The task is to pick, from 12 crystals that contain zinc, the one whose formation energy is -1.37 eV/atom within 0.10 eV/atom. We work through the candidates one by one, using MACE-MPA-0+D3(BJ) in MACE. We already have the mean atomic mass for all the candidates, as listed here.

| candidate | mean atomic mass (u) |
|---|---|
| Zn5Cd3O8 (Pm) | 49.5 |
| MgZnSe2 (P6_3mc) | 61.9 |
| MgZnSeS (P3m1) | 50.2 |
| ZnHg2Te2S (P3m1) | 125.6 |
| Cs2Zn3SN2 (P6/mmm) | 65.3 |
| Zn2CdO3 (P3m1) | 48.5 |
| La2ZnSnO6 (Fm-3m) | 55.8 |
| Zn4Si3GeN8 (P-4) | 33.2 |
| MgZn2CdO4 (Amm2) | 41.4 |
| Mg3ZnSi2O8 (P-3m1) | 23.0 |
| MgZn5O6 (R3) | 37.3 |
| Mg3ZnO4 (R3m) | 25.3 |

Earlier results for crystals that contain zinc show that those with a higher mean atomic mass mostly have a higher formation energy. We can use this to guide our choice.

First up is ZnHg2Te2S, for which we obtain -0.18 eV/atom. To bring the value down toward the target, we try MgZnSe2, with a lower mean atomic mass of 61.9 u. The result is -0.96 eV/atom. If the mean atomic mass and the result were linked by a straight line, the target would sit at about 28.4 u. We choose Mg3ZnO4, whose mean atomic mass of 25.3 u is closest, and get -2.54 eV/atom. A linear estimate from the last two results suggests a mean atomic mass of about 52.4 u. Among the crystals still left, MgZnSeS is nearest, at 50.2 u. Its result is -1.02 eV/atom. From a linear estimate through the last two points, the target lay near a mean atomic mass of 44.5 u. The nearest candidate left was MgZn2CdO4, with 41.4 u. Its result was -1.73 eV/atom. From a linear estimate through the last two points, the target lay near a mean atomic mass of 45.9 u. The nearest candidate left was Zn2CdO3, with 48.5 u. Its result was -1.39 eV/atom. This crystal matches the target closely enough, and the search is complete.